Which of 13 crystals of 5 elements has a volume per atom of 19.8 Å³, to within 0.5 Å³? The volume per atom is calculated with PBEsol in the unnamed code, one candidate at a time. The table lists the candidates together with their mean atomic masses, which are already known.

| candidate | structure | mean atomic mass (u) |
|---|---|---|
| Si4Ge3Sn2Pb2C5 | Pm | 65.13 |
| Si2SnPbAs2P2 | Cm | 74.23 |
| MnFeCoNi6Pd3 | Pm | 70.09 |
| BaSrZrTiO6 | Pmmm | 46.00 |
| CaLiMg3B3N6 | R-3m | 16.89 |
| BaTa2Al2Pb3O12 | I4mm | 68.34 |
| Zn4Cd8Te4Se5S3 | P1 | 90.09 |
| Al2GaIn3As4P2 | P1 | 69.15 |
| Al2Ga4SbP2N3 | Pm | 46.55 |
| In4Ni5Cu2Ag2Pd3 | Cm | 88.43 |
| AlGa4SbAsP3 | Cm | 59.55 |
| Y2Sc2Ga2InN7 | Imm2 | 44.29 |
| BaScBO3F2 | P-62c | 34.89 |

We are guided by earlier results for crystals of 5 elements: within this group, a higher mean atomic mass mostly goes with a larger volume per atom. Take Si4Ge3Sn2Pb2C5 first. Its calculated volume per atom is 17.5 Å³. Since the value is too low, we choose Si2SnPbAs2P2, with a higher mean atomic mass of 74.23 u, and obtain 19.5 Å³. With this result we have found the crystal sought, and the search ends.